**Target density of SiSn3 (P-4m2) and the corresponding biaxial strain in the (100) plane**

At what biaxial strain in the (100) plane does SiSn3 (P-4m2) have a density of 4.899 g/cm³, within 0.010 g/cm³? This is determined by calculation, using PBE+SOC in SIESTA 5.4.2. Runs are limited to -4.5, -3, -1.5 and 0 %, and no intermediate settings are available.

The first run, at −1.5 %, gives 5.000 g/cm³. The value so far is too high. Since stretching a crystal usually lowers its density, the next setting is 0 %, on the side this indicates. It gives 4.902 g/cm³. That is within tolerance. The required setting is 0 %, giving 4.902 g/cm³ against a target of 4.899 g/cm³, found in two runs.